Aim: find which of 9 crystals of space group Amm2 reaches a maximum zone-centre phonon frequency without LO shift of 596 cm⁻¹, give or take 20 cm⁻¹. Method PBEsol, program VASP 6.6.1, one crystal at a time.

The candidates with their known mean atomic mass:

| candidate | mean atomic mass (u) |
|---|---|
| PdPtGe | 124.7 |
| ZrHf3CN | 108.8 |
| BaCaTi2O6 | 36.9 |
| B4PN3 | 14.5 |
| SrHfO3 | 62.8 |
| Nb3CN2 | 53.1 |
| Al4PN3 | 22.6 |
| K4Ag2BiAs | 82.0 |
| Ga3AlAs4 | 67.0 |

Among crystals of space group Amm2, a higher mean atomic mass has mostly gone with a lower maximum zone-centre phonon frequency without LO shift in earlier results, so I let the mean atomic mass guide my choice.

For B4PN3, the first candidate, the maximum zone-centre phonon frequency without LO shift is 1095 cm⁻¹.

That is above the target. I move to a higher mean atomic mass and take K4Ag2BiAs (82.0 u), which gives 212 cm⁻¹.

A straight line through the last two results puts the target at a mean atomic mass of about 52.6 u. Of the candidates left, Nb3CN2 is nearest (53.1 u), and it gives 725 cm⁻¹.

Taking the last two results as a straight line, the target lies at a mean atomic mass near 60.4 u, so I calculate SrHfO3 (62.8 u) next: 597 cm⁻¹.

This is the crystal sought. Search finished after four runs.